For BaTiO3 (R3m), the aim is to find the pressure at which the lattice parameter a becomes 5.569 Å, within 0.008 Å. This was done with PBE, using the unnamed code. I should say that runs are possible at 0, 3, 6 and 12 GPa and at nothing in between.

The first run, at 0 GPa, gave 5.726 Å. The value so far is too high. Since pressure usually shortens the lattice parameters, the next setting belongs on the side that corrects this, so I tried 6 GPa, which gives 5.636 Å.

The linear estimate from the two latest runs is about 10.5 GPa. At 12 GPa, the nearest setting available, the result was 5.568 Å. That meets the target within the tolerance, so there was no need to go further. In all, the search used three runs.